### Finding the biaxial strain in the (001) plane that gives FeCo (CsCl type) the right strain normal to the plane

This search looks for the biaxial strain in the (001) plane that brings the strain normal to the plane of FeCo (CsCl type) to -3.7 %, to within 0.3 %, using SevenNet-l3i5 in SevenNet 0.13.0. Runs are available at -2, -1, +1 and +2 % and at no other settings.

At +1 %, the opening run comes out at -1.8 %.

It is known that a crystal that is stretched in a plane usually gets thinner across it. Since the value found so far is too high, the search shifts accordingly to +2 %, where the result is -3.6 %.

The result sits close enough to the target to count as a hit, and the search finishes after two runs.